### A search of crystals that contain strontium for a specified density of states near the Fermi level

From 10 crystals that contain strontium, a crystal is to be identified whose density of states near the Fermi level is 0.64 states/eV per atom, within 0.01 states/eV per atom. The density of states near the Fermi level is obtained one candidate at a time from PBE+rVV10L calculations in VASP.

For each candidate, the mean nearest-neighbour distance has already been calculated. The values are as follows.

\begin{tabular}{lr}
\hline
candidate & mean nearest-neighbour distance (Å) \\
\hline
SrCdHg2 (Heusler) & 3.2506 \\
SrGa2 (P6/mmm) & 2.8257 \\
Sr2TiRuO6 (I4/m) & 2.1118 \\
Sr5AlHg4 (P4/mmm) & 3.4289 \\
SrZn2Sb2 (P-3m1) & 2.8446 \\
SrTlHg2 (Heusler) & 3.3162 \\
NaSrHg2 (Heusler) & 3.3416 \\
SrCaHg2 (Heusler) & 3.3593 \\
Sr5AlCd4 (P4/mmm) & 3.4649 \\
BaSrZr2Te6 (P-6m2) & 3.0895 \\
\hline
\end{tabular}

Among crystals that contain strontium, a larger mean nearest-neighbour distance has in earlier results mostly gone with a higher density of states near the Fermi level, and the search is guided accordingly.

1. The first candidate is Sr2TiRuO6, whose density of states near the Fermi level comes out as 0.57 states/eV per atom.
2. The result lies below the target. The next choice is therefore SrGa2, whose mean nearest-neighbour distance of 2.8257 Å is larger. Its result is 0.47 states/eV per atom.
3. The rule of thumb fails for SrGa2, whose result moved away from the target. The mean nearest-neighbour distance is thus not decisive on its own, and further candidates are calculated. As the value falls short of the target, the next candidate should have a larger mean nearest-neighbour distance. This is SrCdHg2, at 3.2506 Å, which gives 0.51 states/eV per atom.
4. Since the value is too low, a candidate with a larger mean nearest-neighbour distance is chosen, namely Sr5AlCd4 (3.4649 Å). The calculation gives 0.69 states/eV per atom.
5. A straight line through the last two results puts the target at a mean nearest-neighbour distance of about 3.4054 Å. Of the crystals left, Sr5AlHg4 comes nearest, with 3.4289 Å. It gives 0.64 states/eV per atom.

The search is thus complete: this crystal meets the requirement within the tolerance.